A wanted ionisation energy within a set of films with (110) faces

Using SIESTA with optB88-vdW, we calculate the ionisation energy of one candidate at a time until one of the 8 films with (110) faces comes within 0.1 eV of 6.6 eV. Keep in mind that the structures were not relaxed with the same method: the relaxation was done with PBEsol.

Before starting, it helps to look at what is already known. The band gap of each candidate has been calculated before and is given below.

\begin{tabular}{lrrr}
\hline
candidate & crystal structure & film & band gap (eV) \\
\hline
Ca2Ti2MnO8(110) & C2/m & 5.2 Å & 1.6 \\
SiO2(110) & – & 9 Å, O at the surface & 3.6 \\
ZnSnSb2(110) & I-42d & 4.4 Å & 0.5 \\
TaGaO4(110) & I4\_1/amd & 6.8 Å & 3.1 \\
Ta2O5(110) & Cmmm & 7.4 Å & 2.7 \\
InN(110) & zinc blende & 5.3 Å & 0.6 \\
MgCdTe2(110) & I-42d & 9.1 Å & 2.2 \\
Sc3Al2N5(110) & I4/mmm & 6.5 Å & 1.1 \\
\hline
\end{tabular}

Earlier results for films with (110) faces show that those with a larger band gap mostly have a higher ionisation energy. We use this to guide the choice.

1. For Sc3Al2N5(110), our first candidate, the calculation gives 3.7 eV.
2. Too low. We therefore choose TaGaO4(110), with a larger band gap of 3.1 eV, and obtain 7.7 eV.
3. From the last two results, a straight line suggests a band gap of roughly 2.5 eV. Among the candidates still open, Ta2O5(110) is closest with 2.7 eV. It gives 6.6 eV.

This crystal meets the target of 6.6 eV within the tolerance, so it is the one we were looking for. The search took three runs.